I looked for a crystal among 14 crystals that contain samarium with a volume per atom of 28.4 Å³ within 1.0 Å³, calculating one candidate at a time with PBE in VASP. The table gives the known mean atomic mass of each candidate.

<table>
<tr><th>candidate</th><th>mean atomic mass (u)</th></tr>
<tr><td>SmTa3Cl2 (I4/mmm)</td><td>127.4</td></tr>
<tr><td>Sm2RhB2 (P6/mmm)</td><td>85.0</td></tr>
<tr><td>LiSm (CsCl type)</td><td>78.7</td></tr>
<tr><td>SmH3 (Cu3Au type)</td><td>38.3</td></tr>
<tr><td>SmMg3Al (Pm-3m)</td><td>50.1</td></tr>
<tr><td>SmAgTe2 (R-3m)</td><td>128.4</td></tr>
<tr><td>SmTa3Cl2 (P-3m1)</td><td>127.4</td></tr>
<tr><td>Sm3Ta (ReO3 type)</td><td>158.0</td></tr>
<tr><td>Sm3Ta (Pm-3n)</td><td>158.0</td></tr>
<tr><td>SmH3 (P1)</td><td>38.3</td></tr>
<tr><td>SmIrF (P4/mmm)</td><td>120.5</td></tr>
<tr><td>Sm3H (Pm-3n)</td><td>113.0</td></tr>
<tr><td>SmTa3Cl2 (P4mm)</td><td>127.4</td></tr>
<tr><td>SmGaC (P4/mmm)</td><td>77.4</td></tr>
</table>

In earlier results for crystals that contain samarium, the volume per atom was mostly larger where the mean atomic mass was higher. I took this as the guide for the search.

First candidate: Sm2RhB2, giving 20.6 Å³. Since the value is too low, the next choice is Sm3H, whose mean atomic mass is higher at 113.0 u. The result is 28.4 Å³. So this crystal is the one that was wanted, and no further candidates need to be checked.